To find the pressure at which TiC (rock salt) has a maximum zone-centre phonon frequency without LO shift of 381 cm⁻¹, within 2 cm⁻¹, a series of GFN1-xTB calculations was run in tblite 0.8.0. Only the settings 0, 3, 6 and 9 GPa were available for the runs.

The first run, at 3 GPa, gives 393 cm⁻¹.

The value is above the target. Since one run alone does not indicate the direction, a second calculation follows at 0 GPa, yielding 381 cm⁻¹. This meets the target of 381 cm⁻¹ within the tolerance, so the search stops after two runs.